Which of these 11 films with (110) faces has an electron affinity of 1.9 eV, within 0.1 eV? We calculate the electron affinity for one candidate at a time, using LDA in CP2K 2026.2. The crystal structures themselves come from an earlier relaxation with r2SCAN, a separate method. From earlier calculations we already know the band gap of each candidate. Here they are:

```
candidate      crystal structure              film  band gap (eV)
Cs3AlF6(110)               Fm-3m             6.5 Å          4.708
YScInN3(110)                I4mm             7.0 Å          0.846
Ga2InP3(110)              Cmc2_1             7.7 Å          1.738
MgSnAs2(110)               I-42d            10.8 Å          0.824
InAgSe2(110)               I-42d             8.6 Å          1.011
Cs2SiF6(110)               Fm-3m             9.4 Å          6.394
SiGe(110)                   Imm2  10.3 Å, H-capped          0.764
Na3BrCl2(110)             I4/mmm             5.7 Å          4.622
Zn2CdS3(110)              Cmc2_1            11.7 Å          1.929
BSbO4(110)              I4_1/amd             8.9 Å          1.447
MgO(110)               rock salt            14.9 Å          2.029
```

For films with (110) faces, a larger band gap mostly goes with a smaller electron affinity, as earlier results show. That helps us decide which candidate to try.

First we calculate Ga2InP3(110) and get an electron affinity of 3.9 eV.

Since the result is too high, the next candidate should have a larger band gap. We take Na3BrCl2(110) (4.622 eV) and get 2.4 eV.

We are above the target, which points to a larger band gap. The next candidate is Cs3AlF6(110), with a band gap of 4.708 eV, and it gives 1.6 eV.

Here the search comes to an end without a hit. To see why, look at the range: based on what we have computed and the rule behind the search, the band gap should sit between 4.622 eV and 4.708 eV. Every candidate still left lies outside it. Of the crystals we did compute, Cs3AlF6(110) came closest, with 1.6 eV.